This section identifies which of 14 chlorine-doped crystals reaches a substitution energy of 1.761 eV to within 0.200 eV. Each candidate is calculated in turn with MACE-MPA-0 in MACE. Earlier calculations provide the distance to the site's neighbours of each candidate, listed as follows.

```
candidate	crystal structure	defect	mean distance to neighbours (Å)
LiGaS2	I-42d	Cl-doped, cell of 32 atoms	2.5495
Pb3SeS2	I4/mmm	Cl-doped, cell of 30 atoms	3.1510
Ca3CdO4	Cmmm	Cl-doped, cell of 32 atoms	2.6347
Hf4CN2	I-4m2	Cl-doped, cell of 35 atoms	2.4969
Sr3Hf2TaO9	P4/mmm	Cl-doped, cell of 30 atoms	2.4330
NiS2	Pa-3	Cl-doped, cell of 24 atoms	2.4983
Mg2ZnCd2S5	Imm2	Cl-doped, cell of 30 atoms	2.7458
HfTiS4	Pc	Cl-doped, cell of 24 atoms	2.6161
Ta2O5	Cmmm	Cl-doped, cell of 28 atoms	2.4580
Al2O3	R-3c	Cl-doped, cell of 40 atoms	2.2137
ZrCd2O4	spinel	Cl-doped, cell of 28 atoms	2.8062
RuO2	P4_2/mnm	Cl-doped, cell of 24 atoms	2.2557
Cd4Te3Se	Pmm2	Cl-doped, cell of 32 atoms	2.9531
CsLaS2	R-3m	Cl-doped, cell of 28 atoms	3.1383
```

Earlier results for chlorine-doped crystals link a larger distance to the site's neighbours to a lower substitution energy in most cases, and the candidates are chosen accordingly.

We start with Cl-doped Al2O3, which gives 6.299 eV.

To lower the result, we select Cl-doped Mg2ZnCd2S5, with a larger distance to the site's neighbours of 2.7458 Å. Its value is −0.012 eV.

From the last two results, a linear estimate suggests a distance to the site's neighbours of about 2.5963 Å. Among the remaining crystals, Cl-doped HfTiS4 (2.6161 Å) is closest, and its value is −0.808 eV.

Contrary to the rule of thumb, Cl-doped HfTiS4 moved the result away from the target. The distance to the site's neighbours thus does not determine the outcome alone, and the search goes on. Being below the target, the result calls for a smaller distance to the site's neighbours. The next candidate, Cl-doped RuO2 at 2.2557 Å, gives 1.797 eV.

The search is thus complete after four runs, with this crystal as the result.